We ask at which biaxial strain in the (0001) plane the band gap of MoSeS (P-6m2) reaches 1.011 eV, within 0.030 eV. We answer this with HSE06@PBE calculations in GPAW 26.7.0. Before computing these properties, we relaxed each structure with PBE+D3(BJ). Calculations are available only at 0, +1, +2 and +3 %.

The first run, at 0 %, gives 1.201 eV. Starting from the end of the range gives a value that exceeds the target. All remaining settings lie on one side. The next choice is +2 %, giving 0.818 eV.

A linear estimate places the target near +1.0 %. The closest available setting is +1 %. The run gives 1.010 eV. The target, 1.011 eV, is thus met within the tolerance. In total the search took three runs.

The runs described above are collected below in the order performed.

| strain (%) | band gap (eV) |
|---|---|
| 0 | 1.201 |
| 2 | 0.818 |
| 1 | 1.010 |